This page records a search for the pressure that brings the mean nearest-neighbour distance of Ge3Sn4C (P-43m) to 2.3883 Å (tolerance 0.0030 Å), using SevenNet-0 as implemented in SevenNet. Only the following settings can be computed: 0, 1.5, 3 and 4.5 GPa.

The value obtained at 0 GPa, the starting point, is 2.4099 Å. So far the value is too high. It is known that pressure usually brings the atoms closer together. The search therefore continues with 3 GPa, and the result is 2.3720 Å. Fitting a straight line to the two most recent points suggests about 1.7 GPa. The closest setting that can be used is 1.5 GPa, where the result is 2.3897 Å. This agrees with the target of 2.3883 Å within the tolerance, and the search ends after three runs.